## Search among crystals of three elements for a target Young's modulus

The question is which of 12 crystals of three elements has a Young's modulus of 105 GPa, within 8 GPa. The Young's modulus is calculated with PET-OMat-S in UPET 0.3.1, one candidate at a time. For each candidate, the volume per atom was calculated earlier. The table below collects these values.

```
candidate          volume per atom (Å³)
Ta4CN (P-3)                      13.718
PdIrSi (P-62m)                   14.451
NiPtW2 (Pmmm)                    14.587
ZnSnAs2 (P3m1)                   26.419
Hf5Al2C3 (R-3m)                  15.939
Mg6SiGe2 (Immm)                  21.775
Cr2CdSe4 (spinel)                22.903
FeNi2Pd (Pmm2)                   12.263
ZnSiAs2 (I-42d)                  22.245
Si3Ge3Sn2 (Pm)                   25.376
ZrTi3Si4 (Cmc2_1)                15.728
ZrWO5 (Pm)                       14.388
```

For crystals of three elements, earlier results link the volume per atom to the Young's modulus. A larger volume per atom mostly means a lower Young's modulus. Candidates are chosen accordingly.

Ta4CN is calculated first. It gives 317 GPa.

Since the value is too high, ZnSnAs2 follows. Its volume per atom of 26.419 Å³ is larger. The calculation gives 65 GPa.

The target should lie near a volume per atom of 24.403 Å³, by a straight line through the last two results. Si3Ge3Sn2 has 25.376 Å³, the nearest value left. The calculation gives 91 GPa.

The result falls short. The search moves to a smaller volume per atom. The candidate is Cr2CdSe4, at 22.903 Å³. The result is 64 GPa.

The rule of thumb fails for Cr2CdSe4. Its result lies further from the target. Other factors besides the volume per atom matter. Since the value is too low, Mg6SiGe2 follows. Its volume per atom of 21.775 Å³ is smaller. The calculation gives 100 GPa.

The tolerance is met. This crystal is the result of the search.